This report tracks a search for the share of In replaced by Ga that brings the mean nearest-neighbour distance of KIn3 (Fm-3m) to 3.042 Å within 0.010 Å, using PBEsol in SIESTA 5.4.2. Runs are possible only at 0, 33.3, 66.7 and 100 %.

At 66.7 %, the first run gives 3.138 Å. Too high. One point gives no direction, so the second run is at 33.3 %, giving 3.230 Å. The change went the wrong way. Going to the other side, at 100 %, gives 3.045 Å. The result meets the target of 3.042 Å within tolerance, and the search is complete.